# Selecting from crystals that contain aluminium by minimum direct gap

One candidate at a time, the minimum direct gap is calculated with r2SCAN in VASP until one of 14 crystals that contain aluminium gives 3.891 eV within 0.100 eV. Known volume per atom per candidate, taken from previous calculations:

| candidate | structure | volume per atom (Å³) |
|---|---|---|
| ZnAl4CdO8 | F-43m | 10.00 |
| ScAl5N6 | P-4m2 | 11.04 |
| NbAlFe2 | Heusler | 12.66 |
| AlIn5N6 | P31m | 14.61 |
| AlIn3Sb4 | Cm | 33.70 |
| Y3AlIn2N6 | P4mm | 13.19 |
| Al4B3As6N | R3m | 17.15 |
| LaAlCu2O4 | C2/m | 13.79 |
| ScAlIn2N4 | P2/m | 11.31 |
| AlGa2BSb4 | Cm | 26.13 |
| YScAl2N4 | C2/m | 10.71 |
| AlB2P3 | I-4m2 | 14.32 |
| YSc2AlO6 | P-6m2 | 12.32 |
| Al2SiO5 | P-1 | 9.16 |

Guide for the search: in crystals that contain aluminium, earlier results pair a larger volume per atom mostly with a smaller minimum direct gap. The first candidate, YScAl2N4, gives 2.112 eV. A smaller volume per atom should raise the result. Candidate Al2SiO5 (9.16 Å³) gives 6.752 eV. Linear estimate from the last two results: volume per atom about 10.12 Å³. Closest remaining candidate ZnAl4CdO8 (10.00 Å³) gives 3.925 eV. This crystal is the one sought. Search complete.